Goal: find, among 10 silicon vacancies in crystals that contain tin, one with a defect formation energy of 1.230 eV (±0.100 eV). Each candidate is calculated in turn with SevenNet-0 in SevenNet 0.13.0. Each candidate's outward shift of the neighbours, from earlier calculations:

| candidate | crystal structure | defect | mean outward shift of neighbours (Å) |
|---|---|---|---|
| Si10SnC | Cm | Si vacancy (site 8 of 10), cell of 23 atoms | 0.33 |
| SiSnC2 | P3m1 | Si vacancy (site 1 of 3), cell of 35 atoms | 0.37 |
| Si4GeSn2C5 | Cm | Si vacancy (site 4 of 4), cell of 23 atoms | 0.53 |
| SiSn | R-3m | Si vacancy (next to 4 Sn), cell of 31 atoms | −0.28 |
| Si14GeSn | P-42m | Si vacancy (site 5 of 5), cell of 31 atoms | −0.19 |
| Si4GeSn3 | Cm | Si vacancy (site 2 of 3), cell of 31 atoms | −0.24 |
| Si4Ge7Sn | P3m1 | Si vacancy (site 4 of 4), cell of 35 atoms | −0.25 |
| Si5Sn | P-1 | Si vacancy (site 1 of 5), cell of 23 atoms | 0.33 |
| Si9Sn | R3m | Si vacancy (site 5 of 9), cell of 29 atoms | −0.16 |
| Si2Ge3Sn | P3m1 | Si vacancy (site 2 of 2), cell of 23 atoms | −0.22 |

Going by past results for silicon vacancies in crystals that contain tin, those with a larger outward shift of the neighbours mostly show a higher defect formation energy, and the candidate is chosen accordingly.

The first candidate is the Si vacancy in SiSn, with a defect formation energy of 0.527 eV.

Too low. A larger outward shift of the neighbours should help, so the next candidate is the Si vacancy in Si14GeSn, with an outward shift of the neighbours of −0.19 Å. It gives 2.303 eV.

Joining the last two results by a straight line, the target falls at an outward shift of the neighbours of about −0.24 Å. Next is the Si vacancy in Si4GeSn3, at −0.24 Å: 0.960 eV.

By a linear estimate the target needs an outward shift of the neighbours of about −0.23 Å. I ran the Si vacancy in Si2Ge3Sn (−0.22 Å), the nearest remaining, and got 1.252 eV.

That is the one, so no further candidates need to be checked.